To find the share of Ge replaced by Si that gives GeP (single layer) a film height of 4.741 Å (within 0.010 Å), we ran a series of PBE calculations in GPAW 26.7.0. Keep in mind that the calculations are available at 0, 16.7, 66.7, 83.3 and 100 % and at no other settings.

The first run, at 16.7 %, gives 4.920 Å. Since the value is too high and one run says nothing about direction, we add a run at 83.3 %, which yields 4.826 Å. Right direction, not far enough. At 100 %, further along, we get 4.737 Å. Done after three runs: the setting 100 % gives 4.737 Å, within tolerance.